# Maximum zone-centre phonon frequency without LO shift across crystals that contain nitrogen: finding a crystal with a set value

Problem: which of 17 crystals that contain nitrogen has a maximum zone-centre phonon frequency without LO shift of 840.12 cm⁻¹, within 10.00 cm⁻¹? The maximum zone-centre phonon frequency without LO shift is calculated for one candidate at a time with PET-MAD-S 1.6 in UPET. For each candidate, the mean nearest-neighbour distance from earlier calculations is listed here.

```
candidate   structure  mean nearest-neighbour distance (Å)
GaIn4As3N2        R3m                                2.292
ZrHfSiN           R3m                                2.382
CdGe2SnN4          Cm                                1.927
NbMoCN            R3m                                2.155
Zr5CN4           R-3m                                2.298
TaNbN2          P-3m1                                2.203
Mo3N2            R-3m                                2.144
Sc3AgN          Pm-3m                                2.377
Ta2WN3          P-6m2                                2.193
ZrSi4GeN8         R3m                                1.863
Nb4Si2CN        P-3m1                                2.319
TiW2CN2         P-6m2                                2.161
YSc2InN4        I-4m2                                2.260
Zr3HfCN3          R3m                                2.277
TaNbCN         P4/mmm                                2.222
LaScAlN3         P3m1                                2.262
TiMoN2            R3m                                1.948
```

Earlier results for crystals that contain nitrogen show that those with a larger mean nearest-neighbour distance mostly have a lower maximum zone-centre phonon frequency without LO shift. This guides the choice of the next candidate. Starting with ZrHfSiN, the calculation gives a maximum zone-centre phonon frequency without LO shift of 519.49 cm⁻¹. To bring the value up, the next candidate has a smaller mean nearest-neighbour distance: TiMoN2 (1.948 Å). It returns 663.92 cm⁻¹. As the value falls short of the target, the next candidate should have a smaller mean nearest-neighbour distance. This is ZrSi4GeN8, at 1.863 Å, which gives 940.74 cm⁻¹. From a linear estimate, the target corresponds to a mean nearest-neighbour distance near 1.894 Å. The closest remaining crystal is CdGe2SnN4, at 1.927 Å, and its result is 841.66 cm⁻¹. That result matches the target of 840.12 cm⁻¹, and the search stops after four runs.